# Target density of ZrTi4N5 (Immm): scan over pressure

At which pressure does the density of ZrTi4N5 (Immm) come to 6.31 g/cm³, within 0.01 g/cm³? Runs with GFN1-xTB in tblite 0.8.0 were made to find out. Runs were possible only at the following settings: 0, 1.5, 3 and 6 GPa.

A first run at 0 GPa gave 6.27 g/cm³. Because pressure raises the density and the value so far was too low, the setting 1.5 GPa was tried next. It gave 6.31 g/cm³. This met the target of 6.31 g/cm³: at 1.5 GPa, the value was 6.31 g/cm³, after two runs.